Among 13 crystals of space group C2/m, the one sought has a maximum zone-centre phonon frequency without LO shift of 252 cm⁻¹, allowing 30 cm⁻¹. Its maximum zone-centre phonon frequency without LO shift is obtained candidate by candidate with PBEsol in the unnamed code.

Known values of the mean nearest-neighbour distance from earlier calculations are collected for all candidates here.

| candidate | mean nearest-neighbour distance (Å) |
|---|---|
| In3Au2 | 2.7952 |
| YAlN2 | 2.0457 |
| Zn6Te5Se | 2.7180 |
| Ta2NbTe6 | 2.7293 |
| Sr4GeSnO8 | 2.0811 |
| Ru3OsSb8 | 2.6188 |
| LaMg2TaO6 | 2.0071 |
| Nb4Ag2O11 | 1.8924 |
| Mg6Se5S | 2.6668 |
| Na3Y2ScO6 | 2.2404 |
| In3Ag2 | 2.8960 |
| Mg3Zn2O5 | 2.1062 |
| In3Cu2 | 2.7110 |

For crystals of space group C2/m, earlier results show that the maximum zone-centre phonon frequency without LO shift is mostly lower where the mean nearest-neighbour distance is larger. This rule guides which candidate comes next.

1. A first calculation, for Mg3Zn2O5, yields 557 cm⁻¹.
2. With the result too high, Ru3OsSb8 is chosen for its larger mean nearest-neighbour distance of 2.6188 Å. It returns 245 cm⁻¹.

The search ends here, since this crystal meets the target of 252 cm⁻¹.